### Tuning the volume per atom of Ti3VC2N2 (R3m) by biaxial strain in the (0001) plane

We looked for the biaxial strain in the (0001) plane at which the volume per atom of Ti3VC2N2 (R3m) comes to 8.637 Å³, allowing a tolerance of 0.020 Å³. Each run used GFN1-xTB in tblite 0.8.0. Bear in mind that we can only look at -4.5, -3, -1.5 and 0 %, since those are the settings for which runs can be done here.

Starting from −4.5 %, the first result is 8.494 Å³. The value so far is too low. Since stretching a crystal usually gives it more volume, the next setting to try is −1.5 %, which gives 8.810 Å³.

A straight line through the last two runs reaches the target at about −3.1 %. The nearest available setting is −3 %, which gives 8.651 Å³. This is within the tolerance of the target, so the search stops here after three runs.